### Search among crystals that contain oxygen for a target minimum direct gap

The question is which of 12 crystals that contain oxygen has a minimum direct gap of 6.7 eV, within 0.2 eV. The minimum direct gap is calculated with G0W0@PBE in VASP 6.6.1, one candidate at a time. The geometries come from a prior relaxation with PBEsol.

For each candidate, the mean atomic mass is already known. It is given below.

| candidate | mean atomic mass (u) |
|---|---|
| KCNO (R3m) | 20.28 |
| Y2SO2 (P-3m1) | 48.37 |
| Ti2N2O (Cmc2_1) | 27.95 |
| ZnBe3O4 (Pm) | 19.55 |
| Rb2KNbO8 (I-42m) | 35.91 |
| LaCuSeO (P4/nmm) | 74.36 |
| CaLi2GeO4 (I-42m) | 23.82 |
| CuSbS2O8 (Pm) | 31.45 |
| ScAlIn2O6 (P-6m2) | 39.76 |
| SnSiO4 (F-43m) | 35.13 |
| Li4YTaO6 (C2) | 32.80 |
| WTeO6 (P4/mmm) | 50.93 |

Guide for the search: earlier results for crystals that contain oxygen. In these, the minimum direct gap is mostly smaller where the mean atomic mass is higher. Run 1: KCNO. Result: 7.8 eV. Since the value is too high, Ti2N2O follows. Its mean atomic mass of 27.95 u is higher. The calculation gives 3.6 eV. A straight line through the last two results puts the target at a mean atomic mass of about 22.29 u. Among those left, CaLi2GeO4 comes nearest, at 23.82 u. It gives 6.7 eV. Its value meets the target of 6.7 eV within the tolerance. The search stops with this crystal.